**Search of crystals of space group Cm for a target minimum direct gap**

Candidates: 12 crystals of space group Cm. The minimum direct gap of each is calculated in turn with PBE in GPAW until one reaches 0.678 eV within 0.100 eV. Known formation energies of the candidates, from earlier calculations, are as follows.

| candidate | formation energy (eV/atom) |
|---|---|
| RbKAu6S4 | -0.319 |
| In2SiGeO7 | -1.878 |
| Hf3GeO8 | -2.885 |
| GeSnSb4Se8 | -0.217 |
| MgCdSn3Se5 | -0.574 |
| Al2WSnO8 | -2.259 |
| GeSnSe2 | -0.322 |
| Ca3Ti2SnO9 | -2.756 |
| Si3Ge7 | 0.016 |
| Cs4Sb3As3 | -0.421 |
| MgZn2O3 | -1.812 |
| Zn3Cd5Se8 | -0.647 |

Guide for crystals of space group Cm: a higher formation energy mostly means a smaller minimum direct gap, according to earlier results.

GeSnSe2 is calculated first. Its minimum direct gap is 0.243 eV. The result is below the target, so the next candidate has a lower formation energy: Zn3Cd5Se8, at -0.647 eV/atom. It gives 0.595 eV. This crystal is the one sought. The search is complete.